Strain along [0001] under uniaxial stress and the mean nearest-neighbour distance of Ta4WN5 (P-6m2)

For Ta4WN5 (P-6m2), the strain along [0001] under uniaxial stress is sought that gives a mean nearest-neighbour distance of 2.213 Å to within 0.001 Å. Each setting is evaluated with r2SCAN in VASP. Because the runs were restricted to -2, -1, 0, +1 and +2 %, intermediate settings are not considered here.

A first calculation is made at 0 % and gives 2.215 Å. It is known that stretching a crystal usually moves its atoms apart. With the current value too high, the search therefore continues at -2 %, where the result is 2.203 Å. As the target lies between the results for -2 % and 0 %, the next setting chosen is -1 %, with a result of 2.209 Å. The target 2.213 Å falls between the results for -1 % and 0 %, which are adjacent settings. Both miss the tolerance. Closest: 0 %, at 2.215 Å. A straight line between the two results crosses the target near -0.3 %.